Determination of the pressure at which MoN (NiAs type) attains a given change in volume per atom

Calculations with PET-OMat-S in UPET are used to determine the pressure at which the change in volume per atom of MoN (NiAs type) equals -1.1 %, within 0.1 %. The settings at which a calculation may be performed are restricted to 2.5, 5, 7.5 and 10 GPa.

A starting value of -0.7 % is obtained at 2.5 GPa. The value from the first run, made at a limiting setting, is too high. The search is thus confined to one side, and 7.5 GPa is tried next, giving -2.1 %. A straight line through the last two runs reaches the target at about 3.9 GPa. The nearest available setting is 5 GPa, which gives -1.4 %. The target -1.1 % lies between the results for the neighbouring settings 2.5 GPa and 5 GPa, but neither result falls within the tolerance. The closest is obtained with 5 GPa, namely -1.4 %. A straight line between the two results reaches the target at about 3.9 GPa.